Goal: the biaxial strain in the (111) plane at which the density of Sn (diamond) reaches 5.61 g/cm³, within 0.01 g/cm³. Calculations use PET-MAD-S 1.6 in UPET 0.3.1. The available settings are -1, 0, +1 and +2 %. No others can be run.

First setting 0 %. The value comes out as 5.53 g/cm³. Current value: too low. Since stretching a crystal usually lowers its density, the search moves toward -1 %. The run at -1 % gives 5.61 g/cm³. This lies within the tolerance. The search ends.